Search over thickness of a film with (010) faces for a chosen density of states near the Fermi level of Zr4CN (Cmmm)

The density of states near the Fermi level of Zr4CN (Cmmm) was to be brought to 0.68 states/eV per atom, within 0.01 states/eV per atom, by choosing the thickness of a film with (010) faces. Each run used PBE in CP2K. The crystal structures had been relaxed with PBEsol before these calculations. Runs were possible only at 3.8, 7.7, 11.5 and 15.3 Å.

The search started at 7.7 Å, which gave 0.82 states/eV per atom.

Since the result was too high and the direction was not yet known, a run at 3.8 Å was added. It returned 0.95 states/eV per atom.

The value went the wrong way. The run at 11.5 Å, on the other side, gave 0.78 states/eV per atom.

The result moved toward the target but fell short. A run further on, at 15.3 Å, gave 0.68 states/eV per atom.

The result fell inside the tolerance, so no further runs were made. The search took four runs.